The question here is at which biaxial strain in the (0001) plane the density of Hf3TiN4 (R-3m) reaches 11.52 g/cm³, within 0.02 g/cm³. Calculations with PET-MAD-S 1.6 in UPET are used to answer it. Calculations are available only at the following settings: 0, +1, +2 and +3 %.

We begin at 0 % and obtain 11.93 g/cm³. The value so far is too high. Since stretching a crystal usually lowers its density, the next setting to try is +1 %, which gives 11.80 g/cm³.

The last two runs, joined by a straight line, suggest about +3.2 %. We therefore try +3 %, the nearest available setting, which gives 11.53 g/cm³. This is close enough to 11.52 g/cm³ to end the search, which took three runs in total.

For reference, all of the runs discussed so far are collected in the following table in the order in which they were made.

```
strain (%)	density (g/cm³)
0	11.93
1	11.80
3	11.53
```